Which of 8 films with (010) faces has an ionisation energy of 7.5 eV, within 0.1 eV? To find out, the ionisation energy was calculated for one candidate after another with PBEsol in GPAW. The geometries come from an earlier relaxation with HSE06. The band gap of each candidate is already known from earlier calculations and is listed in the table below.

| candidate | crystal structure | film | band gap (eV) |
|---|---|---|---|
| GaHO2(010) | Pnma | 7.4 Å | 2.6 |
| NbAlO4(010) | P2_12_12 | 9.9 Å | 2.2 |
| Ga2In2Te5S(010) | Cm | 4.2 Å | 1.2 |
| TaGaO4(010) | P2/c | 16.7 Å | 3.1 |
| Sr2MgSb2(010) | Cmc2_1 | 8.8 Å | 0.8 |
| Al4GaAsP4(010) | Cm | 5.8 Å | 0.4 |
| BaMgF4(010) | Cmc2_1 | 21.9 Å | 6.4 |
| Ba2SrS3(010) | Immm | 9.3 Å | 2.1 |

The choice of candidates was guided by earlier results for films with (010) faces, in which a larger band gap is mostly accompanied by a higher ionisation energy. The first candidate is GaHO2(010), and its ionisation energy comes out as 6.7 eV. The result falls short of the target, so TaGaO4(010) was chosen for its larger band gap (3.1 eV). It gives 7.5 eV. This is within the tolerance, so this crystal is the one that was being looked for.